**Determination of the pressure at which GeSn3O4 (Cm) attains a prescribed band gap**

For GeSn3O4 (Cm), the pressure is sought at which the band gap amounts to 1.27 eV, with a tolerance of 0.01 eV. Calculations with rVV10 in the unnamed plane-wave code serve to find it. The settings open to calculation are restricted to 0, 1, 2 and 3 GPa.

The first run, at 0 GPa, gives 1.38 eV. A value that is too high was obtained in the first run, which used the end point of the range of settings. The remaining settings all lie on one side of it, and 1 GPa is taken next. It gives 1.31 eV. From a straight line through the two most recent results, the target is expected at about 1.6 GPa. At 2 GPa, the closest setting available, 1.25 eV is obtained. Neither 1 GPa nor 2 GPa gives a result within the tolerance, even though these two neighbouring settings bracket the target of 1.27 eV. The closer of the two is 2 GPa, with 1.25 eV. By linear interpolation, the target would be met at about 1.7 GPa.